Out of 15 crystals of two elements, which one comes to a density of 14.0 g/cm³, within 0.3 g/cm³? We check the candidates one after another with revPBE in the unnamed code.

What we already know is the mean atomic mass of each crystal:

```
candidate            mean atomic mass (u)
AgCl (CsCl type)                     71.7
Li2O (antifluorite)                  10.0
CuAu (R-3m)                         130.3
NbPd2 (Immm)                        101.9
LuH2 (fluorite)                      59.0
TaRu (CsCl type)                    141.0
ZrC (rock salt)                      51.6
AlNi (CsCl type)                     42.8
HfO2 (Pnma)                          70.2
CuO (Cccm)                           39.8
InP (rock salt)                      72.9
CdF2 (fluorite)                      50.1
SnTe (rock salt)                    123.2
ZrS (rock salt)                      61.6
HfB (rock salt)                      94.7
```

Past results for crystals of two elements point the way, since a higher mean atomic mass in these crystals has mostly come with a higher density.

Our first calculation, for AgCl, gives 5.6 g/cm³. That falls short of the target, which points to a higher mean atomic mass. The choice is TaRu, with a mean atomic mass of 141.0 u, and it comes out at 14.5 g/cm³. A straight line through the last two results puts the target at a mean atomic mass of about 137.1 u. Of the crystals left, CuAu comes closest, at 130.3 u, and it gives 13.8 g/cm³. This is the crystal we were looking for.